## Mean nearest-neighbour distance of SiBPN4 (R3) as a function of biaxial strain in the (10-10) plane

We search for the biaxial strain in the (10-10) plane that brings the mean nearest-neighbour distance of SiBPN4 (R3) to 1.5214 Å within 0.0010 Å, using optPBE-vdW in VASP 6.6.1. The available runs cover 0, +1.5, +3 and +4.5 % and no settings in between.

The search begins at 0 %, which gives 1.5025 Å. The current result is too low, and stretching a crystal usually moves its atoms apart. The search therefore tries +3 % next and obtains 1.5212 Å. The result lies within the tolerance, which ends the search after two runs.